**Finding the pressure at which AlCuO2 (P6_3/mmc) has a desired lattice parameter c**

The aim was to find the pressure at which AlCuO2 (P6_3/mmc) attained a lattice parameter c of 11.22 Å within 0.01 Å. Calculations were performed with rigid-ion Morse in LAMMPS. Only the settings 0, 5, 10 and 15 GPa were available for the calculations.

At 0 GPa, the initial run resulted in 11.32 Å. Because pressure usually shortens the lattice parameters and the last result was too high, the search proceeded to 10 GPa. This run gave 11.22 Å. The target of 11.22 Å was thus met within the tolerance, and no further runs were made.